Adjusting share of Pb replaced by Sn to bring Pb2TeSe (P4/mmm) to a target density

Question: at which share of Pb replaced by Sn does the density of Pb2TeSe (P4/mmm) reach 7.937 g/cm³, within 0.090 g/cm³? I answer it with PET-MAD-S 1.6 calculations in UPET 0.3.1. My calculations are restricted to 0, 25, 50, 75 and 100 %, so the answer has to come from those runs.

At 100 % the first run gives 6.131 g/cm³. Result of the first run too low, and that run used the extreme setting at its end of the range. So I can only move one way. 50 % gives 7.037 g/cm³. Drawing a straight line through the last two results, I expect the target near 0 %. I run the closest setting, 0 %, and get 7.933 g/cm³. Close enough to 7.937 g/cm³. I stop the search after three runs.